# Finding a crystal with a chosen band gap among crystals that contain barium

Our search covers 13 crystals that contain barium. The target is a band gap of 1.137 eV with a tolerance of 0.100 eV. Each step is one calculation with revPBE in FLEUR. These results rest on structures relaxed with PBE, which is another method than the one used here. Each candidate comes with a known mean atomic mass, as listed here.

```
candidate         structure  mean atomic mass (u)
BaTiO3                 Amm2                 46.64
BaTiO3     cubic perovskite                 46.64
BaZnAsF              P4/nmm                 74.16
Ba2HfTiO6            P4/mmm                 59.70
Ba2N                   R-3m                 96.22
BaSnO3     cubic perovskite                 60.81
BaSi2             CdI2 type                 64.50
BaF2               fluorite                 58.44
BaSrHf2O6             Fm-3m                 67.79
BaMg2P2               P-3m1                 49.58
Ba2ZrTiO6             Fm-3m                 50.97
BaZnPF               P4/nmm                 63.17
Ba2ZnMoO6             Fm-3m                 53.20
```

Among crystals that contain barium, a higher mean atomic mass has mostly gone with a smaller band gap in earlier results. This helps us decide which candidate to try. Our first calculation is for Ba2HfTiO6. The band gap is 1.825 eV. Too high. To bring the value down, we move to a higher mean atomic mass. The next candidate is BaSi2 with 64.50 u, and it gives 0.000 eV. A linear estimate from the last two results points to a mean atomic mass of about 61.51 u. Among the remaining crystals, BaSnO3 is closest at 60.81 u, and it yields 0.454 eV. The search ends here without a match. Judging by the results so far and the rule that guided the search, the wanted crystal should have a mean atomic mass between 59.70 u and 60.81 u. None of the untried candidates falls in that range. The closest result came from BaSnO3, at 0.454 eV.